To find the biaxial strain in the (0001) plane that gives Al2Ge2Te5 (P-3m1) a mean nearest-neighbour distance of 2.873 Å (within 0.002 Å), I ran Quantum ESPRESSO 7.5 with rev-vdW-DF2 at several settings. We can only run it at -2.4, -1.2, 0, +1.2 and +2.4 %.

At 0 %, the result was 2.860 Å.

We are too low at this point. It is known that stretching a crystal usually moves its atoms apart. That points to +1.2 %, which gives 2.873 Å. This lies within the tolerance of the target. The search took two runs.